### Density of Si4GeC3 (P-43m) as a function of strain along [111] under uniaxial stress

Runs with PBE in GPAW 26.7.0 are used to find the strain along [111] under uniaxial stress at which Si4GeC3 (P-43m) reaches a density of 3.497 g/cm³. A deviation of up to 0.005 g/cm³ is accepted. Runs are possible only at -2, -1, 0, +1 and +2 %.

At 0 %, the first run yields 3.543 g/cm³. The current value is too high. The next setting follows from physics, because stretching a crystal usually lowers its density. We choose +1 %. It yields 3.520 g/cm³. A linear estimate from the last two runs points to about +2.0 %. We run at +2 %, the closest setting available. The result is 3.496 g/cm³. The tolerance is met, so the search ends. It took three runs in total.